## Screening crystals that contain arsenic for a target formation energy

Using SevenNet with SevenNet-0+D3(BJ), the workflow calculates the formation energy of 9 crystals that contain arsenic one by one until it finds a value of -1.75 eV/atom, within 0.06 eV/atom. The table below gives the mean atomic mass of each candidate, which is available before the search begins.

| candidate | mean atomic mass (u) |
|---|---|
| AlGa4As5 (R3m) | 68 |
| Ga4SbAsP2 (Pmm2) | 67 |
| In2AsP (R3m) | 84 |
| Ca4SbAsO (I4mm) | 53 |
| Al3Ga4As7 (C2) | 63 |
| Sb2As2Te5Se (R3m) | 111 |
| MgCdGe2As4 (I-4) | 73 |
| GaInAs2 (R3m) | 84 |
| BAsO4 (I-4) | 25 |

In earlier results for crystals that contain arsenic, crystals whose mean atomic mass is higher mostly have a formation energy that is higher, which serves as a guide for the selection. The first calculation, for Al3Ga4As7, yields -0.37 eV/atom. With the last result too high, BAsO4 is chosen next for its lower mean atomic mass of 25 u. Its calculation gives -1.72 eV/atom. Since the result lies within the tolerance around the target of -1.75 eV/atom, this crystal is the one sought, and the search is complete.